## Picking one of the germanium-doped crystals by its substitution energy

Which of these 12 germanium-doped crystals has a substitution energy of 1.74 eV, within 0.10 eV? To find out, I calculate the substitution energy for one candidate at a time with MACE-MPA-0 in MACE.

Earlier calculations give the distance to the site's neighbours for every candidate, as follows:

| candidate | crystal structure | defect | mean distance to neighbours (Å) |
|---|---|---|---|
| MnAlCoSi | F-43m | Ge-doped, cell of 32 atoms | 2.48 |
| ZrTa4C5 | I4/m | Ge-doped, cell of 30 atoms | 2.46 |
| ZnSiAsP | Cc | Ge-doped, cell of 32 atoms | 2.40 |
| GaAlP2 | R3m | Ge-doped, cell of 28 atoms | 2.40 |
| V6Ni16Si7 | Fm-3m | Ge-doped, cell of 29 atoms | 2.28 |
| Ga2Pt | I4/mmm | Ge-doped, −0.8% biaxial strain in the (001) plane, cell of 24 atoms | 2.58 |
| GaAlN2 | P3m1 | Ge-doped, cell of 32 atoms | 1.90 |
| Ba3Nb2O8 | R-3m | Ge-doped, cell of 26 atoms | 1.79 |
| Ga2SbAs | R3m | Ge-doped, cell of 28 atoms | 2.49 |
| B6As | R-3m | Ge-doped, cell of 28 atoms | 2.04 |
| Al3GaO6 | R3 | Ge-doped, cell of 40 atoms | 1.96 |
| TiTaAl12Mo2 | I4/mmm | Ge-doped, cell of 32 atoms | 2.76 |

Among germanium-doped crystals, a larger distance to the site's neighbours has mostly gone with a lower substitution energy in earlier results. That helped decide which candidate to try.

I started with Ge-doped Ba3Nb2O8, which gave 4.20 eV. The value is too high, so the next choice was Ge-doped ZnSiAsP, whose distance to the site's neighbours is larger at 2.40 Å. It came out at 0.28 eV. The linear estimate from the last two results is a distance to the site's neighbours of about 2.17 Å. The remaining candidate nearest to that is Ge-doped V6Ni16Si7, at 2.28 Å, and it gave 1.24 eV. The result lies below the target. The next candidate was Ge-doped Al3GaO6, with a smaller distance to the site's neighbours of 1.96 Å, and it gave 1.70 eV. That matches the target of 1.74 eV within the tolerance, so this is the crystal I was looking for. It took four runs to find it.